## Searching crystals that contain lanthanum for a chosen formation energy

Among 14 crystals that contain lanthanum, we look for one with a formation energy of −2.94 eV/atom, to within 0.10 eV/atom. Each candidate is calculated in turn with r2SCAN, using VASP 6.6.1. For each candidate the volume per atom is known from earlier calculations, and the values are as follows.

```
candidate    structure  volume per atom (Å³)
LaAl2As2         P-3m1                  22.7
La3Y3Ta2O14         Pm                  14.0
LaIn2BiO6       Pmn2_1                  13.9
LaAl2BiO6     P4_2/mcm                  10.8
La4As3N          Pm-3m                  27.3
La3ScO6           Amm2                  15.7
KLaRu2O6          Imm2                  12.2
La2Zn3Pt3         Amm2                  20.3
CsLaTa2O6        Fm-3m                  13.6
LaGa5Pt         P4/mmm                  19.8
NaLaHfPbO6       F-43m                  14.1
LaScTa2O8          I-4                  12.5
LaCoSi2           Cmcm                  17.9
LaBi3O8             Cm                  14.9
```

Among crystals that contain lanthanum, a larger volume per atom has mostly gone with a higher formation energy in earlier results. We use this to decide which candidate to try.

The first candidate is La4As3N, and its formation energy comes out as −1.54 eV/atom. We are above the target, so we move to a smaller volume per atom and take LaAl2As2 (22.7 Å³). The result is −0.65 eV/atom. With LaAl2As2, the value went the wrong way despite the rule of thumb. Evidently the volume per atom is not the only factor, and the search goes on. Since the value is too high, we pick a candidate with a smaller volume per atom. That is CsLaTa2O6, at 13.6 Å³, which yields −2.90 eV/atom. That matches the target of −2.94 eV/atom, so this crystal is the one sought.